We seek the biaxial strain in the (10-10) plane at which the density of Ta3Al2Si2C3 (R3m) equals 8.797 g/cm³ to within 0.010 g/cm³. The calculations use PBEsol as implemented in Quantum ESPRESSO. Runs are limited to -0.75, 0, +0.75 and +1.5 %, and no intermediate settings are available.

The initial calculation at -0.75 % yields 9.091 g/cm³. Physically, stretching a crystal usually lowers its density. As the value so far is too high, the next run was made with +0.75 %, which yields 8.890 g/cm³.

A linear estimate from the last two results places the target near +1.44 %. We therefore run at +1.5 %, the closest available setting, and obtain 8.792 g/cm³. The result is within the tolerance of the target value, so no further runs are needed.